**Finding a chosen density among crystals that contain nickel**

Using MACE 0.3.16 with MACE-MPA-0, candidates among 11 crystals that contain nickel are calculated one by one until one has a density of 7.814 g/cm³, within 0.300 g/cm³. Known mean atomic masses of the candidates:

| candidate | mean atomic mass (u) |
|---|---|
| CoNi3Rh (Imm2) | 67.6 |
| NiIr (Fd-3m) | 125.5 |
| Ni5Au2 (C2/m) | 98.2 |
| Ti7NiSi8 (Cm) | 38.7 |
| Co3Ni3Pd2 (Pm) | 70.7 |
| Ni3Pd2 (C2/m) | 77.8 |
| MnNi6O8 (R-3m) | 35.7 |
| Co2NiPtGe4 (Pm) | 82.8 |
| Ni2Cu (I4/mmm) | 60.3 |
| NiCu2Ru (I4/mmm) | 71.7 |
| Co4Ni8PdPt (P2/m) | 71.9 |

Guide for the choice: in earlier results for crystals that contain nickel, mean atomic mass and density mostly rise together. Starting with Co4Ni8PdPt, the density comes out at 10.133 g/cm³. The result is above target. Next comes Ni2Cu, whose mean atomic mass is lower at 60.3 u, and it gives 8.878 g/cm³. To bring the value down, Ti7NiSi8 is chosen (mean atomic mass 38.7 u, lower). Result: 4.430 g/cm³. After three runs, still no crystal found. Target: 7.814 g/cm³. Going by the results and the search rule, the mean atomic mass of the wanted crystal should lie between 38.7 u and 60.3 u. None of the remaining candidates lies there. The nearest result was that of Ni2Cu, 8.878 g/cm³.